We look for a band gap of 3.023 eV, within 0.200 eV, among 12 crystals of two elements. The band gap is calculated with r2SCAN+D4 in the unnamed plane-wave code, one candidate at a time. We do not need to calculate the mean atomic mass. It is known for all candidates:

```
candidate           mean atomic mass (u)
CdSe (zinc blende)                    96
AlAs (zinc blende)                    51
CdSe (P4/nmm)                         96
Bi2Se3 (R-3m)                        131
GaN (WC type)                         42
NaH (rock salt)                       12
Ga2O3 (R-3)                           37
SiS2 (C222_1)                         31
SiO2 (P4_2/mnm)                       20
AuSb2 (fluorite)                     147
HgO2 (Pa-3)                           78
GaSb (wurtzite)                       96
```

Earlier results for crystals of two elements show that those with a higher mean atomic mass mostly have a smaller band gap. We use this to guide the choice. We start with NaH. The result is 4.418 eV. We are above the target. So we look for a higher mean atomic mass. GaN, at 42 u, gives 0.000 eV. A linear estimate through the last two points gives a mean atomic mass of about 21 u. Among the remaining crystals, SiO2 is nearest (20 u). We get 6.641 eV. From the last two results, a straight line points to a mean atomic mass of roughly 32 u. We take SiS2, with 31 u, as the closest. It gives 3.031 eV. So the search ends here, after four runs. This is the crystal we wanted.